# Tuning the lattice parameter c of TiSi (Pnma) by pressure

For TiSi (Pnma), we need the pressure at which its lattice parameter c comes to 4.9540 Å within 0.0080 Å. We find it with PBE runs in Quantum ESPRESSO 7.5. Any run has to use one of 0, 5, 10 and 20 GPa.

At 0 GPa, the first result is 5.0064 Å. It is known that pressure usually shortens the lattice parameters. As the current value is too high, the search moves to 10 GPa and obtains 4.9155 Å. Drawing a straight line through the last two points puts the target near 5.8 GPa. We run the closest available setting, 5 GPa, and get 4.9578 Å. The target of 4.9540 Å is thus met within the tolerance after three runs.